## Choice of the biaxial strain in the (001) plane for a given volume per atom of HfSnO4 (Cmmm)

The aim is to find the biaxial strain in the (001) plane at which HfSnO4 (Cmmm) has a volume per atom of 12.295 Å³, to within 0.030 Å³. Calculations use PET-OMAD-S in UPET. Runs are possible only at 0, +1, +2 and +3 %.

We start at +3 %. The result is 12.814 Å³. The value so far is too high. Since stretching a crystal usually gives it more volume, the next setting is +2 %. It gives 12.637 Å³. A linear estimate from the last two runs puts the target near +0.1 %. We run at 0 %, the closest setting, and get 12.298 Å³. The target is met within the tolerance, and the search is complete.